The Fermi velocity of TiTaGe2 (Pmm2) as a function of biaxial strain in the (001) plane

The aim here is to find the biaxial strain in the (001) plane at which the Fermi velocity of TiTaGe2 (Pmm2) reaches 6.46 ×10⁵ m/s, within 0.03 ×10⁵ m/s. The calculations use r2SCAN in VASP 6.6.1. The geometries were not relaxed in this step, but earlier with PBEsol. Only the settings 0, +1.2, +2.4 and +3.6 % were available for the calculations.

The first run, at 0 %, gives 6.71 ×10⁵ m/s.

Our first run used the outermost setting there is, and the value it gave is too high. That leaves just one side to explore, so we move on to +2.4 %, which yields 6.46 ×10⁵ m/s.

That is close enough to the target of 6.46 ×10⁵ m/s, and the search stops after two runs.